Lattice parameter c of SnSiO4 (Pmmm) as a function of pressure

Target: a lattice parameter c of 6.34 Å for SnSiO4 (Pmmm), within 0.01 Å. Setting varied: pressure. Method: PET-OMat-S in UPET. The data set covers 0, 5, 10 and 20 GPa and no other settings.

The search begins at 0 GPa, with a result of 6.56 Å. The last value was too high. It is known that pressure usually shortens the lattice parameters. The next run therefore uses 5 GPa, and the result is 6.49 Å. The last two runs give a linear estimate of about 15.7 GPa. The next run is at 20 GPa, the nearest available setting. It gives 6.34 Å. This matches the target of 6.34 Å within the tolerance. The search stops after three runs.